Here, SCAN calculations in VASP locate the biaxial strain in the (001) plane that gives PdIr2 (I4/mmm) an in-plane stress of 3.434 GPa to within 0.800 GPa. Runs are possible at -1.6, -0.8, +0.8 and +1.6 % only.

The initial setting is +1.6 %, and the result is 7.143 GPa.

So far the result is too high, and more stretching needs more tensile stress. The next run therefore uses −0.8 % and yields −4.199 GPa.

A linear estimate from the last two runs puts the target near +0.82 %. The run at +0.8 %, the closest setting available, gives 3.773 GPa.

This result is close enough to 3.434 GPa, and the search ends after three runs.

The following table gives all runs in the order in which they were made.

| strain (%) | in-plane stress (GPa) |
|---|---|
| 1.6 | 7.143 |
| −0.8 | −4.199 |
| 0.8 | 3.773 |